## Tuning the minimum direct gap of HSeC2 (C2/c) by varying the pressure

The task is to find the pressure at which HSeC2 (C2/c) has a minimum direct gap of 0.86 eV, within 0.02 eV. For this, calculations are made with r2SCAN+D3(BJ) in the unnamed plane-wave code. Calculations can be run only at the following settings: 0, 2, 4, 6 and 8 GPa.

To begin with, a calculation is made at 0 GPa. It gives 1.12 eV. The first run was made at an end of the range, and the value obtained was too high. Only the settings on one side therefore remain, so 4 GPa is tried next. It gives 0.85 eV. The required accuracy has been reached, and the search is finished with two runs.